**A target density among crystals of space group I4/mmm**

Which of 11 crystals of space group I4/mmm has a density of 10.7 g/cm³, within 0.2 g/cm³? To answer this, candidates are calculated one after another with PBEsol in the unnamed code. The following table gives the known mean atomic mass of each candidate.

| candidate | mean atomic mass (u) |
|---|---|
| In | 114.8 |
| Nd2NiO4 | 58.7 |
| Au2Pd | 166.8 |
| NbNi2Si2 | 53.3 |
| Al4CuW | 59.2 |
| Nb8Sn | 95.8 |
| Y2CuO4 | 43.6 |
| Ti2Mo | 63.9 |
| LaPt2Si2 | 117.0 |
| Nd2MnO4 | 58.2 |
| TaNi2Si2 | 70.9 |

Among crystals of space group I4/mmm, a higher mean atomic mass has mostly come with a higher density in earlier results. The search used this to decide which candidate to try. Au2Pd is calculated first, with a result of 17.0 g/cm³. Too high, so a crystal with a lower mean atomic mass is tried: Nb8Sn, at 95.8 u, which gives 8.9 g/cm³. From a straight line through the last two results, the target should lie at a mean atomic mass of about 111.6 u. In, at 114.8 u, is the nearest of those left and gives 7.5 g/cm³. In moves the result away from the target instead of closer, so other factors besides the mean atomic mass matter. The search goes on. Since the value is too low, the next candidate is LaPt2Si2, with a higher mean atomic mass of 117.0 u. Its result is 10.8 g/cm³. This crystal is therefore the one the search was looking for.